We now use UPET and PET-OMat-S to find out at what biaxial strain in the (001) plane the strain normal to the plane of LiInO2 (I4_1/amd) comes to 5.520 %, allowing a tolerance of 0.400 %. Only the following settings are available for the runs: -2.4, -1.2, +1.2 and +2.4 %.

Our first calculation is at +1.2 %. The result is -1.420 %. So far the value is too low. Since a crystal that is stretched in a plane usually gets thinner across it, the next setting to try is -1.2 %, which gives 2.071 %. The last two runs define a straight line, which crosses the target near -3.6 %. The closest setting on offer is -2.4 %. It gives 5.527 %. This lies within the tolerance, so the search is finished after three runs.

To sum up, the following table gathers the runs described so far, listed in the order in which they were done.

| strain (%) | normal strain (%) |
|---|---|
| 1.2 | -1.420 |
| -1.2 | 2.071 |
| -2.4 | 5.527 |